## Finding the biaxial strain in its plane that gives Sb4Te5Se (single layer) a wanted band gap

For Sb4Te5Se (single layer), we look for the biaxial strain in its plane that brings the band gap to 0.45 eV, within 0.01 eV. Each setting is calculated with RPBE, using GPAW 26.7.0. Structural relaxation was done first, with PBE, and the calculations here were run on the resulting structures. Only the following settings can be run: 0, +0.5, +1 and +2 %.

Run 1 is at +0.5 %. It gives 0.59 eV. The value is above the target. With a single point the direction is not yet known, so we try +2 % next and get 0.45 eV. This is within the tolerance, so the search stops here.